A target volume per atom of 12.866 Å³ for SiGeN2O (P2_1), within 0.020 Å³, is approached by varying the biaxial strain in the (100) plane, with each run computed using revPBE+D3(BJ)-ATM in the unnamed code. No settings other than -0.75, 0, +0.75 and +1.5 % were available for the calculations.

The first run, at -0.75 %, gives 12.555 Å³. Because stretching a crystal usually gives it more volume and the current value was too low, 0 % was chosen for the next run, giving 12.704 Å³. A linear estimate from the last two runs places the target near +0.82 %, so the closest available setting, +0.75 %, is used next and yields 12.855 Å³. The target of 12.866 Å³ is thus met within the tolerance, and no further runs were required.